## A crystal with a set minimum optical phonon frequency, sought among crystals of space group I-42m

Among 10 crystals of space group I-42m, we seek one with a minimum optical phonon frequency of 113 cm⁻¹ (within 8 cm⁻¹). Candidates are calculated singly, with PET-OMat-S in UPET 0.3.1, until one meets this. Each candidate's bulk modulus, known from earlier work of this kind, is given in the table that follows.

| candidate | bulk modulus (GPa) |
|---|---|
| Zr2HfSiO8 | 212.59 |
| AlFe6AsN2 | 131.90 |
| BeAl2SiAs4 | 70.25 |
| BeAl2SiN4 | 203.74 |
| CoCu2GeTe4 | 37.25 |
| BeAl2SiP4 | 85.10 |
| AlFe6PN2 | 162.51 |
| GaCu2AgSe4 | 59.45 |
| Be3CoO4 | 173.40 |
| MgCd2HgS4 | 52.73 |

Since earlier results for crystals of space group I-42m show the minimum optical phonon frequency mostly to be higher when the bulk modulus is higher, the candidates are chosen with this in mind. For the first candidate, BeAl2SiN4, the minimum optical phonon frequency comes out at 368 cm⁻¹. The result is above the target. We therefore move to a lower bulk modulus and take MgCd2HgS4 (52.73 GPa), which gives 43 cm⁻¹. From the last two results, a straight line suggests a bulk modulus of about 85.26 GPa. The remaining candidate closest to this is BeAl2SiP4 (85.10 GPa), giving 165 cm⁻¹. The last two results, taken on a straight line, point to a bulk modulus of about 71.30 GPa. We therefore take BeAl2SiAs4, whose bulk modulus of 70.25 GPa is nearest, and obtain 108 cm⁻¹. That matches the target, 113 cm⁻¹, and the search ends here.